Searching crystals of two elements for a given longitudinal speed of sound

The question is which of 8 crystals of two elements has a longitudinal speed of sound of 2.82 km/s, within 0.07 km/s. The longitudinal speed of sound is calculated with bond-order in LAMMPS, for one candidate at a time. The following table collects known values. It lists the mean nearest-neighbour distance of each candidate, as found in earlier calculations.

| candidate | structure | mean nearest-neighbour distance (Å) |
|---|---|---|
| CdTe | P3_121 | 2.85 |
| CdTe | wurtzite | 2.81 |
| CdTe | zinc blende | 2.81 |
| GaAs | zinc blende | 2.45 |
| CdSe | zinc blende | 2.62 |
| ZnTe | wurtzite | 2.61 |
| GaAs | wurtzite | 2.45 |
| ZnTe | zinc blende | 2.61 |

Among crystals of two elements, the mean nearest-neighbour distance and the longitudinal speed of sound mostly move in opposite directions. So a larger mean nearest-neighbour distance points to a lower longitudinal speed of sound. This guides the next choice.

1. First, GaAs (wurtzite) is calculated. The result is 4.95 km/s.
2. This lies above the target. A crystal with a larger mean nearest-neighbour distance is tried next: CdTe (P3_121), at 2.85 Å. The result is 2.84 km/s.

The result for CdTe (P3_121) is 2.84 km/s. This meets the target.